Picking a candidate from crystals of space group Pmm2 that contain oxygen by maximum zone-centre phonon frequency without LO shift

The question is which of 10 crystals of space group Pmm2 that contain oxygen has a maximum zone-centre phonon frequency without LO shift of 823 cm⁻¹, within 6 cm⁻¹. We calculate the maximum zone-centre phonon frequency without LO shift one candidate at a time with SevenNet-0 in SevenNet 0.13.0. From earlier calculations, the candidates have the following values of mean nearest-neighbour distance:

```
candidate   mean nearest-neighbour distance (Å)
BaSrSnPbO6                                2.244
KLaTi2O6                                  2.066
Ca2NbBiO6                                 2.068
Sr2HfTiO6                                 2.104
ZrTiGe2O6                                 1.964
KLaZr2O6                                  2.203
WMoO6                                     1.853
Sr2LaTaO6                                 2.109
KLaHf2O6                                  2.195
ScTaGe2O6                                 1.939
```

Within crystals of space group Pmm2 that contain oxygen, the maximum zone-centre phonon frequency without LO shift is mostly lower when the mean nearest-neighbour distance is larger, based on earlier results. We lean on that here.

First up is Sr2LaTaO6, with a maximum zone-centre phonon frequency without LO shift of 775 cm⁻¹. Below target, so on to KLaTi2O6, where the mean nearest-neighbour distance is smaller (2.066 Å). It gives 686 cm⁻¹. Against the rule of thumb, KLaTi2O6 ends up further from the target. Mean nearest-neighbour distance is only part of the picture, so the search goes on. We fell short, so the next pick has a smaller mean nearest-neighbour distance. That is WMoO6, with 1.853 Å, giving 845 cm⁻¹. That is too high, so we move to a crystal with a larger mean nearest-neighbour distance: ScTaGe2O6, at 1.939 Å. It gives 823 cm⁻¹. This crystal fits the requirement, which wraps up the search after four runs.